Which of 10 crystals of four elements has a mean nearest-neighbour distance of 1.5554 Å, within 0.0400 Å? To find out, the mean nearest-neighbour distance is calculated for one candidate at a time with PBEsol in VASP. The mean atomic mass is already known for every candidate, and the table below lists it.

```
candidate    structure  mean atomic mass (u)
Mg2BeB2O6         Pnn2                    16
Ti2Ni2SiGe       P-4m2                    52
Al2GaSb2N         P3m1                    64
Ga4As2BrCl          Pm                    68
Cd4Hg4Te7Se       P3m1                   139
AlInB2N4           R3m                    27
CaZrCd4Sb4        P2/m                   107
Nb3Si4Ge2C5         Cm                    43
HfTiAl4O10        Amm2                    31
Be3HgTe2S2        P3m1                    68
```

In earlier results for crystals of four elements, a higher mean atomic mass has mostly been accompanied by a larger mean nearest-neighbour distance. We use this trend to decide which of the candidates to examine. Taking Ti2Ni2SiGe first, we obtain 2.3984 Å. That result is too high, so a crystal with a lower mean atomic mass comes next: Mg2BeB2O6, whose mean atomic mass is 16 u. It gives 1.5367 Å. Because this result meets the target of 1.5554 Å within the tolerance, this crystal is the one the search was after.